## A search over crystals that contain zirconium for a given Debye temperature

The task is to pick out, from 17 crystals that contain zirconium, a crystal whose Debye temperature is 557 K within 10 K. Each candidate is calculated in turn with PBE, using VASP. Earlier calculations give the volume per atom for every candidate, as follows:

| candidate | structure | volume per atom (Å³) |
|---|---|---|
| ScZr3 | Cu3Au type | 23.275 |
| ZrGeO4 | Cmmm | 11.472 |
| Li2ZrN2 | P-3m1 | 10.232 |
| ZrO2 | I4_1/amd | 14.593 |
| BaZr2PbO6 | P4/mmm | 14.944 |
| Ca2ZrPbO6 | P4/mmm | 14.665 |
| CaZrSO2 | P4/mmm | 17.606 |
| Mg2ZrHfO6 | P4/mmm | 13.663 |
| ZrSO | P2_13 | 15.800 |
| Mg2ZrGeO6 | R3 | 10.898 |
| Ba2ZrTaO6 | P4/mmm | 14.640 |
| ZrMoSi2 | R-3m | 17.474 |
| ZrTiPb2O6 | Cm | 14.197 |
| ZrAlCu2 | Heusler | 15.275 |
| BaCaZr2O6 | Pmm2 | 14.834 |
| ScZrRu6C2 | P4/mmm | 13.609 |
| ZrSiO | P4/nmm | 13.399 |

In earlier results for crystals that contain zirconium, the ones with a larger volume per atom were mostly the ones whose Debye temperature was lower, and that guided the order of the search. Starting with ZrO2, the result was 401 K. That is too low, so the next candidate has a smaller volume per atom: Mg2ZrGeO6, with 10.898 Å³. It gave 597 K. The linear estimate from the last two results is a volume per atom of about 11.652 Å³. The remaining candidate nearest to that is ZrGeO4, at 11.472 Å³, and it gave 635 K. Against the rule of thumb, ZrGeO4 took the result further from the target. So the volume per atom is only part of the picture, and the search continues. Since the result is above the target, I moved to a larger volume per atom and took ZrSiO (13.399 Å³), which gave 620 K. The result lies above the target. The next candidate was ZrTiPb2O6, with a larger volume per atom of 14.197 Å³, and it gave 266 K. A straight line through the last two results puts the target at a volume per atom of about 13.541 Å³. Of the candidates left, ScZrRu6C2 comes nearest, at 13.609 Å³, and it gave 563 K. Since that is close enough to 557 K, this crystal is the one the search was meant to find, and the search ends after six runs.